### Crystals of two elements: screening by maximum zone-centre phonon frequency without LO shift

Target maximum zone-centre phonon frequency without LO shift: 71.65 cm⁻¹, within 10.00 cm⁻¹. Candidates: 13 crystals of two elements. Calculated one by one, HSE06, the unnamed code. Earlier calculations give the volume per atom of each candidate. They are listed below.

```
candidate,volume per atom (Å³)
TiSi2 (Cmcm),14.00
Al2Pd (P-62m),15.06
Ga2S3 (Cc),22.30
Cd2Si (antifluorite),22.28
Pd5Sn (R32),15.62
Ta2Mo3 (I4/mmm),16.29
ZrGa2 (Cmcm),18.35
SnSb (rock salt),28.56
In2Pt (antifluorite),21.90
PdSi2 (fluorite),15.85
V5Mo3 (P4/mmm),13.80
ZrO (rock salt),11.74
SiGe (P6_3mc),21.36
```

We pick using a trend seen before in crystals of two elements. Those with a larger volume per atom mostly have a lower maximum zone-centre phonon frequency without LO shift. The trend is not assumed beyond crystals of two elements.

1. Run 1 is SiGe. Its maximum zone-centre phonon frequency without LO shift comes out at 423.20 cm⁻¹.
2. Over target, so larger volume per atom next. Candidate SnSb, volume per atom 28.56 Å³. Result: 66.70 cm⁻¹.

That matches the target of 71.65 cm⁻¹. This is the crystal we looked for.